Question: which of 9 crystals that contain manganese has a formation energy of −1.793 eV/atom, within 0.070 eV/atom? The formation energy is calculated with PBEsol in VASP 6.6.1, one candidate at a time. Known mean nearest-neighbour distances of the candidates, from earlier calculations:

| candidate | mean nearest-neighbour distance (Å) |
|---|---|
| MnNi2Pt (Pmm2) | 2.524 |
| Li2MnF6 (P-31c) | 1.865 |
| Mn5Co9 (P3m1) | 2.397 |
| Mn2CoNi12Pd (I4/mmm) | 2.459 |
| MnNiTe2 (P-3m1) | 2.667 |
| VMnC (I-4m2) | 1.907 |
| MnCoPb (half-Heusler) | 2.603 |
| Mn2SiTeO7 (Cm) | 1.813 |
| MnFeNi2P2 (Pmn2_1) | 2.195 |

Guide: among crystals that contain manganese, earlier results link a larger mean nearest-neighbour distance with a higher formation energy in most cases.

The search starts with Mn5Co9, which gives 0.001 eV/atom.

To lower the result, the next crystal has a smaller mean nearest-neighbour distance: Mn2SiTeO7, 1.813 Å, giving −1.744 eV/atom.

This is the crystal sought, and the search stops here after two runs.